### Setting the density of SrSn2As2 (R-3m) by variation of biaxial strain in the (0001) plane

Task: find the biaxial strain in the (0001) plane at which SrSn2As2 (R-3m) has a density of 5.999 g/cm³ (tolerance 0.010 g/cm³). Calculations are run with revPBE+D3(BJ) in CP2K. Runs are possible only at the following settings: -1.6, -0.8, 0, +0.8 and +1.6 %.

The search begins at 0 %, which gives 5.890 g/cm³. Because stretching a crystal usually lowers its density, and the value obtained so far is too low, the search was moved to −0.8 %. This run gave 5.944 g/cm³. By a straight line through the two latest results, the target lies at about −1.61 %. The run at −1.6 %, nearest to it, gives 5.997 g/cm³. The value is within the tolerance, and the search was stopped here, after three runs.